Using PBE in GPAW, we determine the strain along [001] under uniaxial stress at which Si2GeO6 (C222) attains a band gap of 4.259 eV, to within 0.008 eV. We compute this quantity only at -2, -1, 0, +1 and +2 %.

Starting at 0 %, we obtain a value of 4.307 eV. A second run at +1 % gives 4.275 eV. It is needed because the first value is too high and one run does not show which way to move. We continue in the same direction to +2 %, because the last step did not go far enough, and obtain 4.233 eV. Neither +1 % nor +2 % yields a result within the tolerance, although the target of 4.259 eV lies between them. We report +1 % as the closest, with 4.275 eV, and a straight line through both results meets the target at about +1.4 %.